At which pressure does the density of Si3Ge5 (P3m1) come to 4.56 g/cm³, within a tolerance of 0.01 g/cm³? This is established through calculations with PET-MAD-S 1.6 using UPET. The set of permitted settings comprises 0, 2, 4 and 6 GPa and nothing beyond these.

The first run, at 4 GPa, gives 4.47 g/cm³. It is known that pressure raises the density. As the value at this stage is too low, the search proceeds to 6 GPa, which gives 4.56 g/cm³. With this result the target of 4.56 g/cm³ is met within the tolerance, and the search is complete.